### Selecting among films with (11-20) faces that contain arsenic a crystal with a chosen surface energy

Here we search 10 films with (11-20) faces that contain arsenic for one with a surface energy of 0.81 J/m², accepting a deviation of 0.01 J/m². The calculations, made one candidate at a time, use PET-OMat-S+D3(BJ) in UPET.

The following table gives the mean nearest-neighbour distance for every candidate. These values were obtained in earlier calculations.

```
candidate           crystal structure    film  mean nearest-neighbour distance (Å)
In2AsP(11-20)                     R3m   8.6 Å                               2.5685
AlIn4Sb3As2(11-20)                R3m   6.8 Å                               2.6824
AlGa4As3P2(11-20)                 R3m   7.9 Å                               2.3857
GaAlAs2(11-20)                   P3m1   6.0 Å                               2.4475
Ga4InSbAs4(11-20)                 R3m   4.1 Å                               2.4710
In4AsP2N(11-20)                   R3m   8.2 Å                               2.4025
In2SbAs(11-20)                   P3m1   6.7 Å                               2.7012
Al2GaAsP2(11-20)                 P3m1   7.8 Å                               2.3537
AlInAsP(11-20)                    R3m  10.1 Å                               2.4359
Al2SbAs(11-20)                    R3m   6.3 Å                               2.5047
```

It helps to know a trend seen in earlier results for films with (11-20) faces that contain arsenic: a larger mean nearest-neighbour distance usually comes with a lower surface energy. We rely on this trend when picking candidates. The first candidate is AlIn4Sb3As2(11-20), with a calculated surface energy of 0.61 J/m². This is too low, so we next choose a crystal with a smaller mean nearest-neighbour distance: Al2SbAs(11-20), whose mean nearest-neighbour distance is 2.5047 Å. It gives 0.81 J/m². With this result we have found the crystal we were looking for, and no further candidates need to be examined.